I ask at which pressure the lattice parameter c of TiH2 (I4/mmm) reaches 4.0431 Å, within 0.0070 Å, and answer this with LDA calculations in SIESTA. For this question I was limited to 0, 3, 6, 9 and 12 GPa.

A first calculation at 0 GPa results in 4.0871 Å.

At this point my result was too high. It is known that pressure usually shortens the lattice parameters, so the next setting I chose was 3 GPa, and it yielded 4.0452 Å.

This matches the target of 4.0431 Å within the tolerance, so I stopped the search after two runs.